**Which of the crystals of three elements has the wanted effective hole mass**

Which of 9 crystals of three elements has an effective hole mass of 0.41 mₑ, within 0.05 mₑ? The effective hole mass is calculated for one candidate at a time. The calculations use MS2 in GPAW 26.7.0. The geometries were not relaxed in this step. They had been relaxed with r2SCAN before. The table below shows the minimum direct gap for each candidate. These values come from earlier calculations.

| candidate | minimum direct gap (eV) |
|---|---|
| TiSiC2 (P3m1) | 1.23 |
| Al8AsP7 (Cm) | 1.93 |
| Na2HgI4 (I-4) | 2.70 |
| ZrGeO4 (I-4m2) | 3.70 |
| YTaO4 (P-4m2) | 3.02 |
| LiGaSe2 (I-42d) | 2.69 |
| Al2TeSe4 (I4/m) | 2.13 |
| ScTaO4 (P-4m2) | 3.11 |
| SiCO4 (P321) | 6.58 |

The choice is guided by earlier results. In crystals of three elements, the minimum direct gap and the effective hole mass mostly rise together. A larger minimum direct gap points to a larger effective hole mass.

First comes Na2HgI4. Its result is 1.04 mₑ.

This lies above the target. A smaller minimum direct gap should help. Al8AsP7 is taken next, with a minimum direct gap of 1.93 eV. The result is 0.37 mₑ.

That is close enough to 0.41 mₑ. So this crystal is the answer. It took two runs.